The aim is to find which of 12 elemental crystals has an elastic constant C44 of 193.8 GPa, within 7.0 GPa. The elastic constant C44 is calculated with AM05 in Quantum ESPRESSO 7.5, one candidate at a time.

Earlier calculations provide the volumes per atom below for the candidates.

| candidate | structure | volume per atom (Å³) |
|---|---|---|
| Al | fcc | 16.08 |
| Te | P3_121 | 32.22 |
| Mo | bcc | 15.29 |
| Rh | fcc | 13.48 |
| Cu | bcc | 11.27 |
| Ag | bcc | 16.75 |
| Pd | fcc | 14.57 |
| Hf | fcc | 21.60 |
| Cu | fcc | 11.21 |
| Ni | fcc | 10.30 |
| Ir | fcc | 13.97 |
| Mn | fcc | 10.29 |

For elemental crystals, earlier results show that a larger volume per atom mostly goes with a lower elastic constant C44, and the choice of candidates follows this. First, Al is calculated: 44.0 GPa. To raise the result, Mn is chosen for its smaller volume per atom of 10.29 Å³. It gives 198.3 GPa. The result is within tolerance, and the search ends with this crystal after two runs.